# Among crystals of 5 elements: a crystal with a target effective hole mass

Which of 10 crystals of 5 elements has an effective hole mass of 1.050 mₑ, within 0.100 mₑ? This is found by calculations with PBEsol in VASP 6.6.1, one candidate at a time.

Earlier calculations give the following values of band gap for the candidates.

```
candidate,structure,band gap (eV)
Ba3NbGa3Si2O14,P321,3.531
Cs2AgAuBr3Cl3,Fmm2,0.435
Zn2Be2Te2SeS,P3m1,0.996
Al12BiSb4AsP6,Cm,0.455
Zr2Hf4SiGeO16,P-4m2,3.810
La2Y2ScAl3O12,P-4,3.485
CaScBiTe2Se2,P2/m,0.551
Zn3CdTeSeS2,Cm,0.393
Zn3SiGe2C3S3,P31m,1.361
NaLiTaNbS6,R3,0.755
```

The choice is guided by earlier results for crystals of 5 elements. In these, a larger band gap mostly went with a larger effective hole mass.

For Cs2AgAuBr3Cl3, taken first, an effective hole mass of 0.246 mₑ is found.

Too low a value is found. Next comes Zn3SiGe2C3S3, whose band gap is larger, at 1.361 eV. The result is 0.506 mₑ.

From a straight line through the last two results, about 3.298 eV is expected for the band gap. La2Y2ScAl3O12 is nearest among those left, with 3.485 eV. It gives 1.087 mₑ.

The target of 1.050 mₑ is met by this crystal. The search stops here.